## Selecting among crystals of space group P4mm by band gap

Task: find which of 11 crystals of space group P4mm has a band gap of 1.137 eV, within 0.090 eV. Band gap is calculated one candidate at a time with r2SCAN+rVV10 in the unnamed code. The mean nearest-neighbour distance of each candidate is known from earlier calculations and is listed below.

| candidate | mean nearest-neighbour distance (Å) |
|---|---|
| LuCuCl2F2 | 2.30 |
| CaTi2PbO6 | 2.00 |
| Al3NiPtRu | 2.54 |
| CaSnO2 | 2.18 |
| HfTaNbRu3 | 2.72 |
| MgSnO2 | 2.04 |
| Ba2HfTiO6 | 2.14 |
| SrSnO2 | 2.25 |
| CdSnS2 | 2.62 |
| BaSnO2 | 2.31 |
| CdSnTe2 | 2.93 |

The choice is guided by earlier results for crystals of space group P4mm: where the mean nearest-neighbour distance is larger, the band gap is mostly smaller.

1. The search starts with SrSnO2: band gap is 1.379 eV.
2. To bring the value down, BaSnO2 (mean nearest-neighbour distance 2.31 Å, so larger) is tried: 1.137 eV.

BaSnO2 gives 1.137 eV, which meets 1.137 eV. Total: two runs.